From 11 nitrogen vacancies, a crystal is to be identified whose defect formation energy is 2.778 eV, within 0.080 eV. The defect formation energy is obtained one candidate at a time from PET-MAD-S 1.6 calculations in UPET.

Earlier calculations provide the outward shift of the neighbours for every candidate, as shown below.

| candidate | crystal structure | defect | mean outward shift of neighbours (Å) |
|---|---|---|---|
| Zr3HfNb2N6 | P-6m2 | N vacancy (site 1 of 3), cell of 47 atoms | 0.014 |
| TaNbN2 | Pm | N vacancy (next to 5 Ta), cell of 23 atoms | -0.010 |
| Hf3Nb5N8 | Pmm2 | N vacancy (site 3 of 4), cell of 31 atoms | -0.012 |
| TaMo7N8 | P3m1 | N vacancy (site 4 of 4), cell of 31 atoms | -0.041 |
| TaNbN | Cm | N vacancy (site 2 of 2), cell of 26 atoms | 0.024 |
| TaW2N3 | P-6m2 | N vacancy (next to 3 Ta and 3 W), cell of 23 atoms | 0.001 |
| Ti7NbN8 | C2/m | N vacancy (site 4 of 4), cell of 31 atoms | 0.017 |
| Zr5C3N2 | R-3m | N vacancy, cell of 39 atoms | 0.052 |
| Nb5C2N3 | P-6m2 | N vacancy (site 2 of 2), cell of 39 atoms | 0.014 |
| YSc5N6 | P2/m | N vacancy (site 3 of 4), cell of 23 atoms | 0.064 |
| HfTaN2 | P-6m2 | N vacancy, cell of 35 atoms | -0.011 |

The choice is guided by earlier results for nitrogen vacancies: where the outward shift of the neighbours is larger, the defect formation energy is mostly higher as well. Starting with the N vacancy in Zr5C3N2, the calculated defect formation energy is 3.522 eV. As the value exceeds the target, the next candidate should have a smaller outward shift of the neighbours. This is the N vacancy in TaNbN, at 0.024 Å, which gives 3.891 eV. The value for the N vacancy in TaNbN departs from the target, contrary to expectation from the outward shift of the neighbours. Other factors evidently play a part. The search proceeds. Since the value is too high, a candidate with a smaller outward shift of the neighbours is chosen, namely the N vacancy in HfTaN2 (-0.011 Å). The calculation gives 2.617 eV. The last two results suggest, by a linear estimate, an outward shift of the neighbours of about -0.007 Å. The N vacancy in TaNbN2 is closest among those left, at -0.010 Å. It yields 2.828 eV. This crystal is therefore the one sought, and the search ends.